Selecting a crystal with a target change in volume per atom from yttrium-doped crystals

Calculations with PBEsol in Quantum ESPRESSO are used to search 15 yttrium-doped crystals for one whose change in volume per atom comes to -1.3 %, allowing a deviation of 0.2 %, with one candidate calculated at a time.

The distance to the site's neighbours of each candidate, known from earlier calculations, is listed in the following table.

| candidate | crystal structure | defect | mean distance to neighbours (Å) |
|---|---|---|---|
| HfW2 | cubic Laves | Y-doped, cell of 24 atoms | 3.191 |
| Ca4Te3Se | Pm-3m | Y-doped, cell of 32 atoms | 3.023 |
| MgZn2O3 | P3m1 | Y-doped, cell of 36 atoms | 2.149 |
| HfO2 | P2_1/c | Y-doped, cell of 24 atoms | 2.260 |
| ZrHf3O8 | Pmm2 | Y-doped, cell of 24 atoms | 2.243 |
| SrTiO3 | cubic perovskite | Y-doped, cell of 40 atoms | 2.670 |
| Sr6GaN5 | P6_3/mcm | Y-doped, cell of 24 atoms | 2.295 |
| Ti2AlNi2Sb | R3m | Y-doped, cell of 24 atoms | 2.828 |
| HfSnO4 | Cmmm | Y-doped, −0.8% biaxial strain in the (010) plane, cell of 24 atoms | 2.187 |
| CaSi | Cmcm | Y-doped, cell of 32 atoms | 3.407 |
| CaLa2S4 | I-42d | Y-doped, cell of 28 atoms | 2.895 |
| SrPd2As2 | I4/mmm | Y-doped, cell of 25 atoms | 3.299 |
| NbW2 | cubic Laves | Y-doped, cell of 24 atoms | 3.156 |
| La2InRu6Si3 | Pmm2 | Y-doped, cell of 24 atoms | 3.421 |
| Ru | hcp | Y-doped, cell of 36 atoms | 2.761 |

Previous results for yttrium-doped crystals suggest an opposing trend: where the distance to the site's neighbours is larger, the change in volume per atom is mostly smaller, and the search draws on this.

The search begins with Y-doped NbW2, whose change in volume per atom comes out as 1.6 %. The result is too high, so a candidate with a larger distance to the site's neighbours is needed, and Y-doped CaSi, at 3.407 Å, gives -0.7 %. The result lies above the target, so the next candidate should have a larger distance to the site's neighbours. This is Y-doped La2InRu6Si3, whose distance to the site's neighbours is 3.421 Å, and it yields -1.3 %. With this result, the crystal in question is identified as the one that was sought, after three runs in total.